Biaxial strain in the (10-10) plane as a means of setting the volume per atom of TiCoO3 (R-3)

For TiCoO3 (R-3), the question is which biaxial strain in the (10-10) plane brings the volume per atom to 10.834 Å³, within 0.030 Å³. This is answered by calculations with MACE-MPA-0 in MACE 0.3.16. Runs are limited to -3, -1.5, 0, +1.5 and +3 %, and no intermediate settings are available.

We begin at 0 %, which gives 10.652 Å³. Physically, stretching a crystal usually gives it more volume. As the value so far is too low, the next run was made with +3 %, which yields 11.012 Å³.

A linear estimate from the last two results places the target near +1.5 %. We therefore run at +1.5 %, the closest available setting, and obtain 10.825 Å³. This lies within the tolerance, and the search is complete after three runs in total.